## Search over number of layers for a set minimum direct gap of MoSe2 (R3m)

Goal for MoSe2 (R3m): find the number of layers that gives a minimum direct gap of 1.539 eV, to within 0.010 eV. Runs are done in GPAW 26.7.0 at the PBE+D3(BJ) level. We can set up runs at 1, 2, 3 and 4 layers and at no other setting.

Starting at 2 layers, the calculation gives 1.469 eV. With the value below target, the next run goes to 3 layers to see the trend. It gives 1.397 eV. Wrong direction. The next run goes to the other side, 1 layer, and gives 1.544 eV. That is within the tolerance of the target, so the search stops here.